Among 10 crystals that contain fluorine, I searched for one with a minimum direct gap of 2.0 eV, within 0.2 eV. The calculations used PBE+D3(BJ) in GPAW, one candidate per run.

Here is the formation energy of each candidate, taken from earlier calculations.

| candidate | formation energy (eV/atom) |
|---|---|
| AlCuF4 (Cmmm) | -2.489 |
| TaSbF8 (Cmmm) | -2.658 |
| VOF3 (P2_1/c) | -2.548 |
| LuCuH2F2 (R3m) | -1.346 |
| SbAsF6 (Pm) | -2.206 |
| Ba2SnPbF8 (P4mm) | -3.111 |
| Ta2PtP3F3 (Cm) | -1.159 |
| CaPbF4 (P4/nmm) | -2.972 |
| ZrHfF8 (C222) | -3.666 |
| TiSnF8 (Cmmm) | -2.828 |

The choice was guided by earlier results for crystals that contain fluorine. In those, a higher formation energy mostly came with a smaller minimum direct gap. ZrHfF8 came first. Its minimum direct gap is 5.8 eV. The value is too high. Next came SbAsF6, with a higher formation energy of -2.206 eV/atom. That gives 5.1 eV. Too high, so I picked Ta2PtP3F3, whose formation energy is higher at -1.159 eV/atom. Its result is 0.7 eV. A straight line through the last two results puts the target at a formation energy of about -1.468 eV/atom. LuCuH2F2 comes nearest among those left, at -1.346 eV/atom. It gives 1.9 eV. That matches the target of 2.0 eV. The search ends with this crystal, after four runs.